Which strain along [1-100] under uniaxial stress gives ZrHfS4 (P-3m1) the band gap we want

Here's the question. At what strain along [1-100] under uniaxial stress does the band gap of ZrHfS4 (P-3m1) reach 0.499 eV, within 0.010 eV? We answer it with PBEsol calculations in CP2K 2026.2. The structures weren't relaxed with the same method. That was done beforehand with PBE+D3(BJ). Runs are possible at -4.5, -3, -1.5 and 0 %. That's the full list.

First run: 0 %. Result: 0.642 eV.

The first run used the extreme setting. Its value came out too high. That leaves one direction. We try −1.5 % and get 0.585 eV.

We're closer, but not there yet. Keep going, to −3 %. That gives 0.496 eV.

This one is within the tolerance. So we are finished. It took three runs.